Which of 12 crystals of three elements has a band gap of 2.3 eV, within 0.1 eV? The band gap is calculated for one candidate at a time, with PBE+D3 in GPAW. Before these calculations, the geometries were relaxed with PBE. Candidates and their known mean atomic mass:

```
candidate  structure  mean atomic mass (u)
GaIn3S6           R3                 60.65
Zn2TeSe         P3m1                 84.33
Ba3BiAs     P6_3/mmc                139.18
AuSbTe2          R3m                143.48
Ga3As2P         Imm2                 65.00
SiGe5N8           Pm                 35.95
ZnIn2Te4         I-4                115.06
Al3GaSb4       P-43m                 79.71
CaCdF4          Pmmn                 38.08
SiGeS4          P2_1                 38.16
Rb2SnBr6       Fm-3m                 85.45
ZnBe3O4         Amm2                 19.55
```

For crystals of three elements, earlier results link mean atomic mass and band gap. A higher mean atomic mass mostly means a smaller band gap. The next candidate is chosen on that basis.

GaIn3S6 is calculated first. It gives 0.2 eV. Too low. So the next pick has a lower mean atomic mass. ZnBe3O4, with 19.55 u, gives 3.5 eV. By a straight line through the last two points, the target lies at a mean atomic mass of about 34.50 u. The next pick is SiGe5N8 (35.95 u), which gives 2.3 eV. This crystal fits. The search is complete after three runs.